Problem: at which strain along [100] under uniaxial stress does the mean nearest-neighbour distance of Si5Ge6Sn (Cm) reach 2.4719 Å, within 0.0010 Å? Calculations with GFN1-xTB in tblite answer this. Only the following settings are available: -2.4, -1.2, 0, +1.2 and +2.4 %.

A first calculation at 0 % yields 2.4629 Å.

So far the result is too low, and stretching a crystal usually moves its atoms apart. This points to +2.4 % as the next setting. It gives 2.4719 Å.

That result is close enough to the target of 2.4719 Å, and the search stops after two runs.